# Screening of crystals of two elements for minimum direct gap

The task is to identify which of 13 crystals of two elements has a minimum direct gap of 1.2 eV, within 0.1 eV. The minimum direct gap is calculated for one candidate at a time with PBE in SIESTA. The calculations were performed on structures that had been relaxed beforehand with PBEsol.

Each candidate is listed below together with its known mean atomic mass.

| candidate | structure | mean atomic mass (u) |
|---|---|---|
| Sc2O3 | P-3m1 | 27.6 |
| HfS2 | P2_1/c | 80.9 |
| PtI2 | P2_1/c | 149.6 |
| InSe | Pnnm | 96.9 |
| RuAs2 | Pnnm | 83.6 |
| MgTe | wurtzite | 76.0 |
| Sb3N5 | Cmcm | 54.4 |
| Ta2O5 | Pmmn | 63.1 |
| SiC | wurtzite | 20.0 |
| Al2O3 | Ia-3 | 20.4 |
| TiO2 | I4_1/amd | 26.6 |
| ZrO2 | P4_2/mnm | 41.1 |
| CuH | wurtzite | 32.3 |

Among crystals of two elements, a higher mean atomic mass has in earlier results mostly gone with a smaller minimum direct gap. The choice of candidates is guided accordingly. The search begins with Al2O3. Its minimum direct gap is calculated as 5.4 eV. With the result too high, a candidate with a higher mean atomic mass is selected, namely InSe at 96.9 u. It yields 1.2 eV. This is the crystal in question, and no further candidates are examined.